Which of 13 crystals of space group R3m has a density of 5.730 g/cm³, within 0.200 g/cm³? To answer this, the candidates are calculated one at a time with PBEsol in CP2K 2026.2. The following table gives the mean atomic mass of every candidate. This property is known in advance.

| candidate | mean atomic mass (u) |
|---|---|
| AlIn4P5 | 64.1 |
| AlIn3As3P | 78.4 |
| Zn2CdHgTe4 | 119.3 |
| Si4Ge4PbC | 62.2 |
| TiWCN | 64.4 |
| Cs2Rb2Au7Sn2 | 157.9 |
| HfSi4Ge4C | 59.3 |
| Cu2PBr | 59.5 |
| AlInBiP | 95.4 |
| GaIn6SbAs6 | 95.0 |
| Al2B3N5 | 15.6 |
| SnPbO3 | 74.8 |
| SrZrO3 | 45.4 |

Earlier results for crystals of space group R3m show that those with a higher mean atomic mass mostly have a higher density. This guides the choice.

The first calculation is for Cs2Rb2Au7Sn2. Its density is 8.473 g/cm³. Since this is too high, Zn2CdHgTe4 is chosen next. Its mean atomic mass, 119.3 u, is lower. It gives 6.221 g/cm³. A straight line through the last two results puts the target at a mean atomic mass of about 110.9 u. Of the candidates left, AlInBiP comes nearest, at 95.4 u. It gives 5.455 g/cm³. The wanted mean atomic mass lies between 95.4 u and 119.3 u, judging by the results and the rule that guided the search. No untried candidate falls in this range. The search therefore ends here, after three runs. The closest value was 5.455 g/cm³, for AlInBiP.